Which pressure gives Sr2CaWO6 (Fm-3m) a mean nearest-neighbour distance of 2.117 Å, within 0.001 Å? Calculations with PET-MAD-S 1.6+D3(BJ) in UPET 0.3.1 will tell us. Before guessing, remember that the setting can only be 0, 2, 4, 6 and 8 GPa, because those are the runs we are able to do.

Starting with 2 GPa, the result is 2.131 Å. So far the result is too high. We know that pressure usually brings the atoms closer together. That points us to 4 GPa, which comes out at 2.124 Å. Put a straight line through the last two results and it crosses the target around 6.0 GPa. The closest setting on offer is 6 GPa, which gives 2.117 Å. So we are within the tolerance of the target and can stop here.